# Search for the biaxial strain in its plane that gives BN (single layer) a target mean nearest-neighbour distance

Target: a mean nearest-neighbour distance of 1.467 Å for BN (single layer), within 0.003 Å, reached by adjusting the biaxial strain in its plane. Each run is a PBEsol calculation in ABINIT 10.8.3. Runs are restricted to the settings -1, 0, +1 and +2 %.

At 0 %, the first result is 1.446 Å. So far the result is too low. It is known that stretching a crystal usually moves its atoms apart. The next setting was therefore +1 %, which gave 1.461 Å. The step went the right way and fell short, so +2 % is tried next. It gives 1.475 Å. No available setting satisfies the tolerance. +1 % and +2 % are neighbours whose results enclose 1.467 Å, but neither is close enough. +1 % is the closest, with 1.461 Å. Linear interpolation between them gives about +1.4 %.